This section determines, by DSH calculations in VASP, the pressure for which the band gap of H12C22SN2O2 (P-1) is 2.29 eV, within 0.04 eV. Structural relaxation preceded these calculations and was performed with rVV10. No settings other than 0, 1, 2, 3 and 4 GPa are accessible to calculation.

The first run, at 0 GPa, gives 2.58 eV. At the limit of the range the value obtained was higher than required. The search therefore moves inward to 2 GPa, for which the calculation gives 2.13 eV. A linear estimate from the last two runs places the target near 1.3 GPa. The closest available setting is 1 GPa, which gives 2.30 eV. As this is within the tolerance of the target value, no further runs were made. The search required three runs.